This search covers 14 crystals of space group P4/mmm that contain copper. The target elastic constant C13 is 65.98 GPa, within 5.00 GPa. Candidates are calculated one after the other with PET-MAD-S 1.6 in UPET. Table: formation energy for each candidate, from earlier calculations.

```
candidate   formation energy (eV/atom)
CuPbPF                         -0.6672
Cs2CuBiF6                      -2.4277
NaCuBr2                        -1.0297
NaCuICl                        -1.0162
Ti3Cu2W                        -0.0387
Ta2Al5Cu                       -0.2594
LiCuCl2                        -1.2519
LiCu4Bi2P                       0.0216
Cs2CuBiI6                      -1.0450
Rb2CuBiCl6                     -1.4392
Cu2RuMo                         0.3409
Al2CuIr                        -0.6386
NbCu2Pt                        -0.0600
TiNbAl5Cu                      -0.3245
```

Earlier data on crystals of space group P4/mmm that contain copper: formation energy and elastic constant C13 mostly rise together. So a higher formation energy points to a higher elastic constant C13. This guides the selection.

The search starts with Cu2RuMo. Result: 147.34 GPa. Above the target. Next candidate: CuPbPF, with a lower formation energy of -0.6672 eV/atom. Result: 33.21 GPa. A linear estimate places the target near a formation energy of -0.3777 eV/atom. The next candidate is TiNbAl5Cu (-0.3245 eV/atom), the closest of those remaining, with a result of 57.08 GPa. A straight line through the last two results puts the target at a formation energy of about -0.1967 eV/atom. Closest among those left is Ta2Al5Cu (-0.2594 eV/atom), which gives 65.02 GPa. It matches 65.98 GPa within the tolerance. The search ends with this crystal.